At what shear strain between [11-20] and [1-100] is the mean nearest-neighbour distance of Ta2CoNiSi2 (R3m) 2.3996 Å, to within 0.0009 Å? We find out with PBEsol calculations in VASP. Runs are possible only at 0, +1.12, +2.25 and +3.38 %.

A run at 0 % opens the search with 2.4091 Å. The first run uses the setting at one end of the range and gives a value that is too high. Only settings on one side remain, so +1.12 % comes next. It gives 2.4046 Å. The linear estimate from the last two runs is about +2.4 %. We run at +2.25 %, the closest available setting, and get 2.3994 Å. This lies within the tolerance, so the search ends after three runs.